Among 10 crystals of two elements, you look for an elastic constant C13 of 50.07 GPa, with a tolerance of 4.00 GPa. The calculations run one by one in MACE with MACE-MPA-0.

The following table shows, for each candidate, the volume per atom that earlier calculations report.

```
candidate        volume per atom (Å³)
AlP (wurtzite)                   20.8
AlB2 (P6/mmm)                     8.4
Al2Pt (P4/mmm)                   17.6
TaCu2 (P6/mmm)                   13.9
BaGe5 (P6/mmm)                   23.3
Co7Ni2 (P-31m)                   10.9
NiS (NiAs type)                  13.5
CrC (WC type)                     8.2
NbAs2 (I4/mmm)                   16.9
Al3Cu4 (I4/mmm)                  13.2
```

Past results for crystals of two elements guide the search. In these crystals a larger volume per atom mostly means a lower elastic constant C13.

The first candidate is Al3Cu4, and its elastic constant C13 comes out as 100.53 GPa.

The value is too high. Next is AlP, whose volume per atom of 20.8 Å³ is larger, and the result is 50.73 GPa.

That matches the target of 50.07 GPa, and the search ends after two runs.